I search for the pressure at which the lattice parameter a of Ni7IrSi8 (Cm) comes to 10.47 Å, accepting a deviation of 0.01 Å. Each run is a PW91 calculation in SIESTA. I can only carry out calculations at 0, 2, 4 and 6 GPa and at no other setting.

A first run at 0 GPa yields 10.54 Å. With the value too high, I use the fact that pressure usually shortens the lattice parameters and pick 2 GPa next. This gives 10.50 Å. From the last two points, a straight line gives roughly 3.5 GPa. The closest setting I can use is 4 GPa, and it gives 10.47 Å. The result lies within the tolerance, and I end the search.

The table below lists every run I made, in the order I made them.

| pressure (GPa) | a (Å) |
|---|---|
| 0 | 10.54 |
| 2 | 10.50 |
| 4 | 10.47 |